The aim is to identify, among 10 crystals that contain thorium, a crystal with a transverse speed of sound within 0.040 km/s of 1.329 km/s. The transverse speed of sound is obtained with SevenNet-l3i5 in SevenNet 0.13.0 for a single candidate at a time.

For each of the candidates, the volume per atom is already known from previous calculations and is shown below.

| candidate | volume per atom (Å³) |
|---|---|
| Th5Sn3 (P6_3/mcm) | 31.093 |
| ThFeSe3 (Cmcm) | 20.530 |
| Th4AsP3Te4 (I-42m) | 26.694 |
| ThSO (P4/nmm) | 17.933 |
| Th4As3PTe4 (I-42m) | 27.291 |
| ThTeO (P4/nmm) | 22.015 |
| ThN (rock salt) | 17.326 |
| Th2AsPTe2 (P-4m2) | 27.027 |
| Th5Sb3 (P6_3/mcm) | 29.872 |
| ThPdSn (half-Heusler) | 26.259 |

Within crystals that contain thorium, earlier calculations show that a lower transverse speed of sound mostly accompanies a larger volume per atom. Candidates are chosen with this in mind.

The first calculation concerns Th5Sb3, and the result is 1.421 km/s. The value lies above the target. The search therefore turns to Th5Sn3, whose volume per atom of 31.093 Å³ is larger, and obtains 1.328 km/s. The search thus ends with this crystal, whose value matches the target of 1.329 km/s within the tolerance.